### The surface energy of films that contain magnesium and the search for a target value

The task is to find, among 16 films that contain magnesium, a crystal with a surface energy of 2.115 J/m² within 0.040 J/m². We calculate one candidate after another with PET-OMAD-S, using UPET 0.3.1. Earlier calculations supply the mean nearest-neighbour distance for all candidates, and I list them here.

```json
[
  {"candidate": "MgZnCd2S4(11-20)", "crystal structure": "P3m1", "film": "10.0 Å", "mean nearest-neighbour distance (Å)": 2.3903},
  {"candidate": "MgZn4Te5(11-20)", "crystal structure": "R3m", "film": "8.8 Å", "mean nearest-neighbour distance (Å)": 2.6065},
  {"candidate": "MgHgS2(110)", "crystal structure": "P4/mmm", "film": "16.3 Å", "mean nearest-neighbour distance (Å)": 2.6154},
  {"candidate": "MgTa2O6(001)", "crystal structure": "P4_2/mnm", "film": "9.2 Å", "mean nearest-neighbour distance (Å)": 1.8871},
  {"candidate": "MgCd4Se4S(100)", "crystal structure": "Imm2", "film": "8.5 Å", "mean nearest-neighbour distance (Å)": 2.5360},
  {"candidate": "MgF2(001)", "crystal structure": "Pa-3", "film": "5.0 Å", "mean nearest-neighbour distance (Å)": 1.9247},
  {"candidate": "MgPtSb(110)", "crystal structure": "half-Heusler", "film": "4.5 Å", "mean nearest-neighbour distance (Å)": 2.5802},
  {"candidate": "Mg2C(111)", "crystal structure": "antifluorite", "film": "9.4 Å", "mean nearest-neighbour distance (Å)": 2.3470},
  {"candidate": "MgSnN2(11-20)", "crystal structure": "P-6m2", "film": "5.6 Å", "mean nearest-neighbour distance (Å)": 2.1008},
  {"candidate": "MgSn2Br6(10-10)", "crystal structure": "P-31m", "film": "6.1 Å", "mean nearest-neighbour distance (Å)": 2.6903},
  {"candidate": "MgSnSeS(11-20)", "crystal structure": "R3m", "film": "3.9 Å", "mean nearest-neighbour distance (Å)": 2.5061},
  {"candidate": "BaMgAgGe2(100)", "crystal structure": "I-4m2", "film": "4.5 Å", "mean nearest-neighbour distance (Å)": 2.6969},
  {"candidate": "MgAgN(010)", "crystal structure": "Pnma", "film": "5.4 Å", "mean nearest-neighbour distance (Å)": 2.1565},
  {"candidate": "LaMg3(110)", "crystal structure": "Fm-3m", "film": "5.3 Å", "mean nearest-neighbour distance (Å)": 3.1469},
  {"candidate": "MgHgTe2(11-20)", "crystal structure": "R3m", "film": "6.9 Å", "mean nearest-neighbour distance (Å)": 2.7552},
  {"candidate": "MgHg2Te2S(11-20)", "crystal structure": "P3m1", "film": "6.7 Å", "mean nearest-neighbour distance (Å)": 2.5964}
]
```

For films that contain magnesium, earlier results link a larger mean nearest-neighbour distance to a lower surface energy in most cases, and this guides the choice. The first candidate is MgHgS2(110), and its surface energy is 0.293 J/m². Since the last value is too low, the next candidate is MgTa2O6(001), with a smaller mean nearest-neighbour distance of 1.8871 Å. We obtain 2.117 J/m². The search stops here, after two runs, because this crystal meets the target closely enough.